Reaching a target volume per atom in YB2 (P6/mmm) by adjusting the biaxial strain in the (0001) plane

The question is at which biaxial strain in the (0001) plane the volume per atom of YB2 (P6/mmm) reaches 11.93 Å³, within 0.04 Å³. Calculations with PBE in CP2K 2026.2 are used to answer it. No settings other than -2, -1, 0, +1 and +2 % can be run.

The search begins at -2 %, which yields 11.76 Å³. So far the value is too low. The relevant fact is that stretching a crystal usually gives it more volume. Accordingly, 0 % is tried next. Its result is 12.13 Å³. A linear estimate from the last two results points to about -1.1 %. The closest setting that can be used is -1 %. It yields 11.94 Å³. This result is within the tolerance. No further run is needed.